The density of Ga4SbAs2P (Pm) is to be brought to 5.205 g/cm³, within 0.010 g/cm³, by choosing the biaxial strain in the (001) plane. PBE calculations in VASP 6.6.1 are used. Runs can be made at -3.6, -2.4, -1.2 and 0 % only.

The first run, at 0 %, gives 4.937 g/cm³. The result so far was too low. Since stretching a crystal usually lowers its density, the next run used -2.4 %. It gave 5.117 g/cm³. The last two runs define a straight line. It meets the target at about -3.6 %. The next run is at -3.6 %, the nearest setting. The result is 5.199 g/cm³. This is within the tolerance, and the search ended.

Each run described above is listed below. The rows follow the order of the runs.

| strain (%) | density (g/cm³) |
|---|---|
| 0 | 4.937 |
| -2.4 | 5.117 |
| -3.6 | 5.199 |